The objective was a volume per atom of 9.59 Å³ (tolerance 0.03 Å³) for Al2O3 (C2/m), adjusted through the biaxial strain in the (001) plane. Runs were done in CP2K with revPBE+D3(BJ). The available runs covered -2, -1, 0, +1 and +2 %, and nothing in between or beyond.

The starting point was 0 %. The result was 9.31 Å³. Because stretching a crystal usually gives it more volume, and because the value so far was too low, the search continued with +1 %. This run gave 9.45 Å³. A straight-line estimate through the last two results gave roughly +2.0 %. Rounded to the nearest available setting, +2 %, this yielded 9.60 Å³. The result met the target of 9.59 Å³ within the tolerance, so no further runs were made.